Among 9 crystals of space group Pmn2_1 that contain boron, the one sought has a formation energy of -0.46 eV/atom, allowing 0.01 eV/atom. Its formation energy is obtained candidate by candidate with SevenNet-l3i5 in SevenNet.

Known values of the volume per atom from earlier calculations are collected for all candidates here.

```
candidate  volume per atom (Å³)
ZnNiB                      10.9
CrCoB2                      8.2
FeCoB2                      7.9
Mn2GaB                     11.0
MnCoB2                      8.0
NiPdB                      11.4
TiFeB2                      9.3
CoNiB2                      7.9
CoPtB2                      9.6
```

Among crystals of space group Pmn2_1 that contain boron, a larger volume per atom has mostly gone with a higher formation energy in earlier results, and the search uses this to choose. The search opens with Mn2GaB, whose formation energy comes out as -0.09 eV/atom. With the result too high, CrCoB2 is chosen for its smaller volume per atom of 8.2 Å³. It returns -0.46 eV/atom. This crystal matches the target of -0.46 eV/atom and is the one that was looked for. The search ends after two runs.